**Selecting one of the crystals of space group Imm2 that contain phosphorus by its density**

Among 8 crystals of space group Imm2 that contain phosphorus, we look for one with a density of 2.92 g/cm³ ± 0.07 g/cm³. Candidates are calculated one by one with HSE06 in VASP. The mean atomic mass of each candidate is already known:

```json
[
  {"candidate": "Al4GaAs3P2", "mean atomic mass (u)": 46},
  {"candidate": "AlGa2As2P", "mean atomic mass (u)": 58},
  {"candidate": "Ga2BP3", "mean atomic mass (u)": 41},
  {"candidate": "Al2GaP3", "mean atomic mass (u)": 36},
  {"candidate": "Al2BP3", "mean atomic mass (u)": 26},
  {"candidate": "Ga2BAs2P", "mean atomic mass (u)": 55},
  {"candidate": "In2BP3", "mean atomic mass (u)": 56},
  {"candidate": "Al4GaSb3P2", "mean atomic mass (u)": 60}
]
```

The choice follows a trend from earlier results for crystals of space group Imm2 that contain phosphorus: where the mean atomic mass is higher, the density is mostly higher as well. The first candidate is Al4GaSb3P2, with a density of 3.95 g/cm³. This is too high, so the next candidate has a lower mean atomic mass: Al4GaAs3P2, at 46 u. It gives 3.53 g/cm³. A linear estimate from the last two results places the target near a mean atomic mass of 26 u. The closest candidate left is Al2BP3, at 26 u, which yields 2.54 g/cm³. By a linear estimate, the target corresponds to a mean atomic mass of about 34 u. The next candidate is Al2GaP3, nearest at 36 u, which gives 2.93 g/cm³. After four runs, Al2GaP3 reaches 2.93 g/cm³, close enough to 2.92 g/cm³.